# Search over strain along [100] under uniaxial stress for a target density of states near the Fermi level of SrCaRu2O6 (I-42m)

I wanted to find the strain along [100] under uniaxial stress at which the density of states near the Fermi level of SrCaRu2O6 (I-42m) reaches 0.851 states/eV per atom, within 0.004 states/eV per atom, using PBEsol calculations in SIESTA. The crystal structures were relaxed beforehand with r2SCAN. The available settings are limited to -2, -1, 0, +1 and +2 %, and I have no runs at any other value.

Starting point: -2 %, result 0.894 states/eV per atom. I started at the end of the available range and got a value that was too high. That leaves only the settings on one side, and I continued with 0 %, which gave 0.849 states/eV per atom. The result lies within the tolerance of the target, so no further runs are needed.